The question was which isotropic strain gave HgS (zinc blende) a shortest interatomic distance of 2.571 Å, within 0.001 Å. It was answered with calculations using PBEsol in the unnamed plane-wave code. Runs were possible only at the following settings: 0, +0.26, +0.78 and +1.04 %.

The first run, at 0 %, gave 2.544 Å.

At this point the result was too low. It is known that stretching the lattice lengthens the bonds. The search therefore moved to +0.26 %, which gave 2.551 Å.

From the last two runs, a linear estimate placed the target near +1.00 %. The nearest available setting, +1.04 %, gave 2.571 Å.

With the result within the tolerance around the target of 2.571 Å, the search was complete after three runs.